NaLi5P2 (P3m1): steering its band gap with the biaxial strain in the (0001) plane

At which biaxial strain in the (0001) plane does the band gap of NaLi5P2 (P3m1) reach 1.61 eV, to within 0.01 eV? Calculations with G0W0@PBE in VASP answer the question. All geometries had first been relaxed with PBEsol, a different method from the one used here. The available runs cover -2, -1, 0 and +2 % and nothing in between.

Starting from 0 %, the calculation gives 1.69 eV. To see which way the value moves after a first result that is too high, we add a run at −1 % and obtain 1.65 eV. The last two results, joined by a straight line, suggest about −2.0 %. At −2 %, the nearest setting on offer, the value is 1.60 eV. This result falls inside the tolerance, and the search stops here.